## Search among crystals that contain hafnium for a given band gap

Among 11 crystals that contain hafnium, one with a band gap of 1.01 eV, within 0.04 eV, is sought. The band gap is obtained with r2SCAN+D3(BJ)-ATM in the unnamed code, one candidate per run. Geometries come from a prior relaxation with PBE+D3(BJ). The following table gives the known mean atomic mass of each candidate.

| candidate | structure | mean atomic mass (u) |
|---|---|---|
| HfTeSe | C2/m | 128.4 |
| Hf2Te3S3 | Pm | 104.5 |
| HfPt2Te6 | C2/m | 148.2 |
| HfPt2Se6 | C2/m | 115.8 |
| Hf2Sn2Se7S | Cm | 98.3 |
| HfSnSe4 | P-3m1 | 102.2 |
| HfVS4 | P2/m | 59.6 |
| ZrHfTe2Se2 | Cm | 113.8 |
| HfSnS4 | P3m1 | 70.9 |
| HfSnSe4 | P3m1 | 102.2 |
| HfPt2S6 | C2/m | 84.6 |

The candidates are crystals that contain hafnium. For such crystals that contain hafnium, earlier results link a higher mean atomic mass with a smaller band gap in most cases. The choice relies on this link.

Starting with HfSnSe4 (P-3m1), the result is 0.59 eV.

The result is too low, so the next candidate has a lower mean atomic mass: HfPt2S6, at 84.6 u. It gives 0.99 eV.

The result matches the target of 1.01 eV within the tolerance, so this crystal is the one sought.